# Strain along [0001] under uniaxial stress and the minimum direct gap of Bi2TeSe2 (R-3m)

This section determines the strain along [0001] under uniaxial stress at which the minimum direct gap of Bi2TeSe2 (R-3m) reaches 0.637 eV, within 0.010 eV, using rev-vdW-DF2 calculations in VASP. Runs can be carried out at 0, +1.2, +2.4 and +3.6 %, and at no other setting.

A first calculation at +2.4 % yields 0.612 eV. This value is too low, and a single run does not show which direction to take, so a second run is made at 0 %. It gives 0.516 eV.

The direction was wrong. A run on the other side, at +3.6 %, yields 0.670 eV. The search ends without a setting that satisfies the tolerance. The results for +2.4 % and +3.6 %, adjacent among the available settings, bracket the target of 0.637 eV without falling within the tolerance of it. The closest result is 0.612 eV, obtained with +2.4 %. A straight line between the two results meets the target near +2.9 %.